We determine the biaxial strain in the (0001) plane at which the volume per atom of Cr2AlC (P6_3/mmc) reaches 10.84 Å³ to within 0.02 Å³, using CHGNet 0.3.0 calculations performed with the chgnet package. The available runs are restricted to settings of -2, -1, 0, +1 and +2 %.

At 0 %, the first result is 11.05 Å³. The value obtained so far is too high. Since stretching a crystal usually gives it more volume, the next run used −1 %, which gave 10.95 Å³.

A straight line through the last two runs reaches the target at approximately −2.1 %. The nearest available setting, −2 %, gives 10.84 Å³. The value thus meets the target of 10.84 Å³ within the stated tolerance, and the search ends here after three runs.